At which biaxial strain in the (010) plane does the strain normal to the plane of MgZn5O6 (C222) reach 1.136 %, to within 0.200 %? Calculations with PBEsol in VASP answer the question. The available runs cover -1.6, -0.8, +0.8 and +1.6 % and nothing in between.

The search opens at +0.8 %, where the result is −1.256 %. So far the result is too low, and a crystal that is stretched in a plane usually gets thinner across it. That points the search toward −1.6 %, where the value becomes 2.389 %. Drawing a straight line through the last two points puts the target near −0.77 %. The closest setting we can use is −0.8 %, and it yields 1.204 %. With the target reached within the tolerance, no further runs are needed. In total the search took three runs.